Search for a target mean nearest-neighbour distance among crystals of space group Imm2 that contain arsenic

The search looks among 12 crystals of space group Imm2 that contain arsenic for one with a mean nearest-neighbour distance of 2.455 Å, within 0.010 Å. Candidates are calculated one by one with PET-OMAD-S in UPET 0.3.1. Below, each candidate is listed with its known mean atomic mass.

| candidate | mean atomic mass (u) |
|---|---|
| AlGa2In2As5 | 77 |
| Ga3Sb2As | 88 |
| Ga3In2As3P2 | 73 |
| In7Sb3As3P | 102 |
| TaNbBiAs | 139 |
| In5SbAs4 | 100 |
| Al2InAs2P | 58 |
| Ga3AsPN | 55 |
| Al5Sb3As2 | 65 |
| Al4GaAs2P3 | 42 |
| Ga5SbAs4 | 77 |
| AlGa4As5 | 68 |

Earlier results for crystals of space group Imm2 that contain arsenic show that those with a higher mean atomic mass mostly have a larger mean nearest-neighbour distance. This trend guided the choice of candidates.

AlGa2In2As5 comes first and gives a mean nearest-neighbour distance of 2.501 Å. This is too high, so a crystal with a lower mean atomic mass is next: AlGa4As5, at 68 u. It gives 2.453 Å. This is the crystal that was looked for, and the search ends.